Screening crystals that contain titanium for a target effective hole mass

Which of 11 crystals that contain titanium reaches an effective hole mass of 1.644 mₑ, within 0.040 mₑ? Candidates are calculated one after another with PBE in VASP. The candidates and their band gaps, from earlier calculations:

| candidate | band gap (eV) |
|---|---|
| PbTiO3 (I4/m) | 2.406 |
| TiSiC2 (Cm) | 0.995 |
| TiRuTe (half-Heusler) | 0.759 |
| Ti5SnN8 (R-3m) | 0.746 |
| Y2TiO5 (Cmcm) | 3.155 |
| Ti3Bi4O12 (C2/m) | 1.796 |
| Zr3TiSe8 (Amm2) | 0.511 |
| Lu4Ti3O12 (R-3) | 2.655 |
| Sr3Ti2O7 (I4/mmm) | 1.879 |
| TiPbSe3 (Amm2) | 0.493 |
| HfTiO4 (Pnc2) | 3.102 |

In earlier results for crystals that contain titanium, the band gap and the effective hole mass mostly rise together. A candidate with a larger band gap is therefore expected to have a larger effective hole mass. The search starts with TiPbSe3: effective hole mass is 0.969 mₑ. Ti3Bi4O12 follows, chosen for its larger band gap of 1.796 eV. Result: 1.671 mₑ. This is close enough to 1.644 mₑ. The crystal sought has been found after two runs.